We want the volume per atom of Ge7Sn (Cm) to come to 24.482 Å³, within 0.040 Å³, by changing the pressure. Calculations with PET-MAD-S 1.6 in UPET 0.3.1 show when it does. Keep in mind that runs can be done at 0, 0.5, 1 and 2 GPa and nowhere in between.

At 1 GPa, the first result is 24.085 Å³. So far the result is too low. We know that pressure lowers the volume per atom, so we move to 0.5 GPa and get 24.286 Å³. From the last two runs, a linear estimate puts the target at about 0.01 GPa. At 0 GPa, the nearest available setting, the result is 24.499 Å³. The result is within the tolerance, so no more runs are needed. The search took three runs.